Which of 12 crystals of space group P6/mmm that contain osmium reaches a density of 19.06 g/cm³, within 0.40 g/cm³? To answer this, I computed the density of one candidate at a time with PBE in VASP. The following table lists the mean atomic mass, already known for every candidate.

| candidate | mean atomic mass (u) |
|---|---|
| Os2Ge | 151.03 |
| LiOs2 | 129.13 |
| Na2Os | 78.74 |
| Au2Os | 194.72 |
| Os2Sn | 166.39 |
| OsC3 | 56.57 |
| OsSe4 | 101.22 |
| K2Os | 89.48 |
| Ru2Os | 130.79 |
| OsMo2 | 127.38 |
| Pd4Os | 123.18 |
| BaOs2 | 172.60 |

For crystals of space group P6/mmm that contain osmium, previous results indicate that the density is mostly higher when the mean atomic mass is higher. This guided my selection.

The search opened with Ru2Os, which yielded 15.27 g/cm³. With the result too low, I selected Os2Sn, which has a higher mean atomic mass of 166.39 u. It yielded 16.12 g/cm³. The result lies below the target, which calls for a higher mean atomic mass. I took Au2Os, at 194.72 u, and its calculation gave 19.14 g/cm³. This crystal is therefore the one I was looking for.